## Pressure as a handle on the lattice parameter c of Ge2BiSb3Te8 (Cm)

What we want is the pressure at which Ge2BiSb3Te8 (Cm) has a lattice parameter c of 7.3401 Å, give or take 0.0080 Å. To find it, we run PBE calculations in GPAW. Here the choice is fixed in advance: a run is possible at 0, 1.5, 3 and 4.5 GPa and at no other setting.

Our first run is at 3 GPa, and it returns 7.4110 Å. We are too high at this point. The physics helps here: pressure usually shortens the lattice parameters. So we move to 4.5 GPa, and that gives 7.3428 Å. That is within the tolerance, so we stop.